### Screening crystals of space group P-43m for a chosen transverse speed of sound

Here is a search problem. Which of these 9 crystals of space group P-43m has a transverse speed of sound of 1.71 km/s to within 0.07 km/s? We answer it with UPET at the PET-MAD-S 1.6 level, one candidate after another.

Here is the volume per atom of each candidate, taken from earlier calculations.

| candidate | volume per atom (Å³) |
|---|---|
| Cu4IBr3 | 23.707 |
| Ga3InAs4 | 24.209 |
| Ti4PdPt3Sn4 | 19.743 |
| Si3SnC4 | 11.662 |
| Zn3CdTe4 | 30.101 |
| Hg3PbS4 | 28.282 |
| Mg4Cu3AuSn4 | 20.357 |
| Zn3As2P4 | 19.883 |
| CuAg3Br4 | 28.229 |

Among crystals of space group P-43m, a larger volume per atom has mostly gone with a lower transverse speed of sound in earlier results, which tells us where to look.

First up is Si3SnC4, with a result of 5.92 km/s. Since the result exceeds the target, the next candidate has a larger volume per atom. This is CuAg3Br4 (28.229 Å³), which gives 0.81 km/s. From the last two results, a straight line points to a volume per atom of about 25.311 Å³. Among those left, Ga3InAs4 is closest with 24.209 Å³. The calculation gives 2.59 km/s. The search ends without finding a suitable crystal. By our rule and the values computed so far, the volume per atom should lie between 24.209 Å³ and 28.229 Å³, yet none of the remaining candidates falls there. The closest result was for Ga3InAs4, which gave 2.59 km/s.